Out of 10 crystals that contain indium, which one has a mean nearest-neighbour distance of 2.9723 Å, to within 0.0300 Å? I calculated the candidates one by one with rev-vdW-DF2 in VASP. Each candidate's mean atomic mass is known beforehand and shown below.

\begin{tabular}{lr}
\hline
candidate & mean atomic mass (u) \\
\hline
Sc6In2O (Fm-3m) & 57.3 \\
InNiCuSn (Pmn2\_1) & 88.9 \\
InB5N6 (Cm) & 21.1 \\
GaIn7S8 (Cm) & 70.6 \\
GaInAsCl (P3m1) & 73.7 \\
In2SeS (P-6m2) & 85.2 \\
InGe2BiTe5 (R3m) & 123.0 \\
InIrO4 (I4\_1md) & 61.8 \\
AlIn7Te8 (Cm) & 115.7 \\
In2CdSnO6 (P-3m1) & 55.7 \\
\hline
\end{tabular}

Earlier results show that, for crystals that contain indium, those with a higher mean atomic mass mostly have a larger mean nearest-neighbour distance. The choice of candidates follows this.

The first candidate, InB5N6, gives 1.5128 Å. That falls short, so the next candidate is AlIn7Te8, with a higher mean atomic mass of 115.7 u. Its result is 2.7960 Å. This is too low. Going to a higher mean atomic mass leads to InGe2BiTe5, at 123.0 u, which gives 2.9519 Å. This crystal matches the target within tolerance, which ends the search.